Calculations with PBEsol in SIESTA 5.4.2 were used to determine the pressure at which the change in volume per atom of SiGeO4 (P6_3) reaches -9.3 %, within 0.5 %. No settings other than 3, 6, 9 and 12 GPa were considered in the calculations.

The first run, at 3 GPa, gives -5.6 %.

The extreme setting used first gave too high a value. Consequently, only the settings on one side were left to be tried, and the run with 6 GPa followed, yielding -9.4 %. The deviation from the target is within the tolerance. The search was therefore closed.